## Identifying, among crystals that contain iridium, a crystal with a specified density

The search covers 10 crystals that contain iridium, of which one with a density of 9.5 g/cm³, to within 0.6 g/cm³, is required. Each candidate is calculated individually with PBEsol in Quantum ESPRESSO.

For each candidate, the mean atomic mass is already available and is listed below.

<table>
<tr><th>candidate</th><th>mean atomic mass (u)</th></tr>
<tr><td>HfInIrRu (F-43m)</td><td>146.7</td></tr>
<tr><td>PtIr (WC type)</td><td>193.7</td></tr>
<tr><td>Al3Ir (Cu3Au type)</td><td>68.3</td></tr>
<tr><td>Pt3IrSi4 (Pm)</td><td>111.2</td></tr>
<tr><td>Ir7W (Fm-3m)</td><td>191.2</td></tr>
<tr><td>Sc4Ga2PtIr (R-3m)</td><td>88.3</td></tr>
<tr><td>IrRuSiGe (P4mm)</td><td>98.5</td></tr>
<tr><td>PdIrSi2 (Pmm2)</td><td>88.7</td></tr>
<tr><td>Al4Ni3Cu2Ir (P3m1)</td><td>60.3</td></tr>
<tr><td>CoIr2Si6 (P-3m1)</td><td>68.0</td></tr>
</table>

For crystals that contain iridium, earlier results suggest that a higher mean atomic mass usually accompanies a higher density, and the candidates are chosen with this in mind. The first calculation, for IrRuSiGe, gives a density of 12.2 g/cm³. To lower the result, the search moves to a lower mean atomic mass, selecting Al3Ir (68.3 u). The value obtained is 8.0 g/cm³. The last two results, joined by a straight line, point to a mean atomic mass of about 79.1 u. This is best matched among the remaining candidates by Sc4Ga2PtIr (88.3 u), for which the value is 8.4 g/cm³. This result is too low, so a crystal with a higher mean atomic mass is taken next: PdIrSi2, with a mean atomic mass of 88.7 u. It gives 10.8 g/cm³. The search concluded without a result after four runs. Taken together with the guiding criterion, the computed values indicate a mean atomic mass between 88.3 u and 88.7 u for the sought crystal, but no untried candidate lies within that range. Of the crystals studied, Sc4Ga2PtIr came nearest, with 8.4 g/cm³.